The search covers 10 crystals of space group Pc. The goal is an effective hole mass within 0.030 mₑ of 0.146 mₑ, computed with r2SCAN in VASP 6.6.1 for one candidate after another. The band gap of every candidate is known from earlier calculations and listed below.

| candidate | band gap (eV) |
|---|---|
| NaIn2AgSe4 | 0.91 |
| AlIn3N4 | 0.82 |
| Zn2SiGeAs4 | 0.93 |
| Li2ZnSnS4 | 2.77 |
| TaNbN2 | 0.63 |
| Li2MgSnS4 | 3.08 |
| Zn2SiGeSb4 | 0.30 |
| Zn2SiGeP4 | 1.33 |
| GaIn3N4 | 0.39 |
| ZnCd3Se4 | 1.18 |

Among crystals of space group Pc, a larger band gap has mostly gone with a larger effective hole mass in earlier results, and the search uses this.

1. For AlIn3N4, the first candidate, the calculated effective hole mass is 0.368 mₑ.
2. The value is too high. Moving to a smaller band gap, we take Zn2SiGeSb4, whose band gap is 0.30 eV, and obtain 0.096 mₑ.
3. A straight line through the last two results puts the target at a band gap of about 0.40 eV. Of the remaining candidates, GaIn3N4 comes nearest (0.39 eV) and gives 0.155 mₑ.

After three runs, GaIn3N4 reaches 0.155 mₑ, close enough to 0.146 mₑ.